One candidate at a time, calculations with PBE in the unnamed plane-wave code determine the Young's modulus until one of 10 crystals of four elements gives 114.32 GPa within 5.00 GPa.

The following table gives the mean nearest-neighbour distance of each candidate from earlier calculations.

| candidate | structure | mean nearest-neighbour distance (Å) |
|---|---|---|
| GaBPN | P3m1 | 1.786 |
| AlGaAg2S4 | I-4 | 2.357 |
| Mg2ZrTiS6 | R3 | 2.477 |
| Ga6As3PN2 | P31m | 2.180 |
| SrCa3Hg2Sn2 | P-4m2 | 3.351 |
| NbAu3SeS3 | R3m | 2.437 |
| HfTiNi2O6 | R3 | 1.978 |
| Si6Ge2SnC3 | Cm | 2.066 |
| Al2Ga2Sb3As | Pm | 2.592 |
| Sc4SeS2O3 | C2 | 2.256 |

For crystals of four elements, earlier results link a larger mean nearest-neighbour distance to a lower Young's modulus in most cases. The choice of the next candidate follows this trend.

The search starts with Si6Ge2SnC3, whose Young's modulus comes out at 174.93 GPa.

That is too high, so the next candidate has a larger mean nearest-neighbour distance: NbAu3SeS3, with a mean nearest-neighbour distance of 2.437 Å. It gives 47.10 GPa.

A linear estimate from the last two results places the target near a mean nearest-neighbour distance of 2.242 Å. The closest candidate left is Sc4SeS2O3, at 2.256 Å, which yields 113.39 GPa.

With this match, the search concludes after three runs.